The strain along [0001] under uniaxial stress required for a set band gap in SiGe3 (P-6m2)

For SiGe3 (P-6m2), the band gap depends on the strain along [0001] under uniaxial stress. Using HSE06 in PySCF, we search for the strain along [0001] under uniaxial stress that gives 0.675 eV, within 0.009 eV. The crystal structures were relaxed beforehand with PBEsol. Consider only -1, 0, +1 and +2 %, since runs at any other setting are not possible here.

At 0 %, the calculation yields 0.731 eV. The result exceeds the target. With only one run the direction is unknown, so we calculate at +2 % as well and obtain 0.606 eV. From the last two runs, a linear estimate gives +0.9 %. The run at the nearest setting, +1 %, yields 0.670 eV. The tolerance is satisfied, and the search is complete.

The complete sequence of runs is summarized below.

```
strain (%)  band gap (eV)
0                   0.731
2                   0.606
1                   0.670
```